### Finding the biaxial strain in the (0001) plane that gives ScAlGa2O6 (R3) a chosen band gap

Our question is at what biaxial strain in the (0001) plane the band gap of ScAlGa2O6 (R3) reaches 4.676 eV, allowing a tolerance of 0.020 eV. To answer it, we run calculations with MS2 in GPAW. It is important to know that the atomic positions and cell shapes came from an earlier relaxation with PBEsol. Only -2.25, -1.5, -0.75 and 0 % are available as settings for the runs, and any answer must be chosen from among them.

To get started, we calculate at 0 % and obtain 4.440 eV. Since the first run sat at the edge of the available settings and its value was too low, all remaining candidates lie on one side. Of these, -1.5 % comes next, and it gives 4.685 eV.

That result is close enough to the target, 4.676 eV, and the search ends after two runs. By interpolating between our results, we find that exactly 4.676 eV corresponds to about -1.445 %.